Target elastic constant C11 among crystals that contain gold

Target: an elastic constant C11 of 165.27 GPa ± 5.00 GPa, sought among 8 crystals that contain gold. Each candidate is a separate PBE calculation in Quantum ESPRESSO. Values of formation energy from earlier calculations are listed for every candidate below.

| candidate | structure | formation energy (eV/atom) |
|---|---|---|
| In2Au | antifluorite | -0.24 |
| CdAu | CsCl type | -0.17 |
| AuPd3 | Cu3Au type | -0.05 |
| NaAu3Se2 | P-3m1 | -0.30 |
| AgAu | P4/mmm | -0.06 |
| AgAuSn | I4/mmm | -0.11 |
| Al2Au | antifluorite | -0.43 |
| AuPt | R-3m | 0.03 |

Earlier work on crystals that contain gold suggests that their formation energies and elastic constants C11 mostly rise together, a higher formation energy going with a higher elastic constant C11. That guided the selection here. A first calculation for CdAu returns 91.74 GPa. To bring the value up, a candidate with a higher formation energy is needed. AuPd3, whose formation energy is -0.05 eV/atom, gives 202.56 GPa. On a linear estimate the target corresponds to a formation energy of about -0.09 eV/atom. Among those left, AgAuSn lies closest with -0.11 eV/atom. Its result is 92.89 GPa. Draw a straight line through the last two results. It reaches the target near a formation energy of -0.07 eV/atom. The closest remaining candidate is AgAu (-0.06 eV/atom), and it gives 166.08 GPa. The search ends with this crystal, whose result is within the tolerance.